We look for the strain along [100] under uniaxial stress that brings the band gap of Si2N2O (Cmc2_1) to 6.80 eV, allowing a deviation of 0.01 eV. Each run uses G0W0@PBE in VASP. Before these calculations, the structures had been relaxed with PBE. We are restricted to runs at -2, -1, 0, +1 and +2 %.

At 0 %, the first calculation gives 6.98 eV.

The first result exceeds the target. A second point is needed to see the direction, so we calculate at −2 % and get 7.10 eV.

From a straight line through the two latest points, the target should be near +3.0 %. At +2 %, the nearest possible setting, we get 6.80 eV.

This is within the tolerance of the target, so the search ends here.

Here are all the runs in the sequence in which they were done.

\begin{tabular}{lr}
\hline
strain (\%) & band gap (eV) \\
\hline
0 & 6.98 \\
-2 & 7.10 \\
2 & 6.80 \\
\hline
\end{tabular}